We are looking for a crystal with an ionisation energy of 3.87 eV, give or take 0.20 eV, among 14 films that contain scandium. Each candidate is calculated in turn with HSE06, using VASP. These runs used structures relaxed previously with r2SCAN. Values of band gap already calculated for the candidates:

\begin{tabular}{lrrr}
\hline
candidate & crystal structure & film & band gap (eV) \\
\hline
YScN2(100) & P4/nmm & 10.1 Å & 1.51 \\
Sc4InN5(010) & Immm & 4.5 Å & 2.17 \\
MgSc2GeO6(010) & P2\_1/c & 10.6 Å & 4.63 \\
YSc4N5(100) & I4/m & 7.2 Å & 1.70 \\
YScInN3(010) & Imm2 & 9.4 Å & 2.34 \\
ScN(110) & zinc blende & 8.6 Å & 2.29 \\
ScNbO4(001) & P2/c & 10.1 Å & 4.58 \\
Sc2Ge2Te4Se(010) & Cm & 8.6 Å & 1.60 \\
Sc2O3(0001) & R-3c & 4.8 Å & 3.54 \\
ScNiSb(110) & half-Heusler & 10.7 Å & 0.31 \\
ScGaN2(11-20) & P3m1 & 8.4 Å & 2.84 \\
ScInO3(11-20) & P3m1 & 11.8 Å & 3.52 \\
Sc2GeTe3Se(010) & Imm2 & 8.7 Å & 0.92 \\
ScAsO4(110) & I4\_1/amd & 9.5 Å & 5.32 \\
\hline
\end{tabular}

Earlier results for films that contain scandium show that those with a larger band gap mostly have a higher ionisation energy, which guides the choice here.

The calculation for Sc2GeTe3Se(010), the first candidate, gives 4.80 eV. That is too high, so a crystal with a smaller band gap is next: ScNiSb(110), whose band gap is 0.31 eV. It gives 3.97 eV. This is the crystal we were looking for, so the search stops here.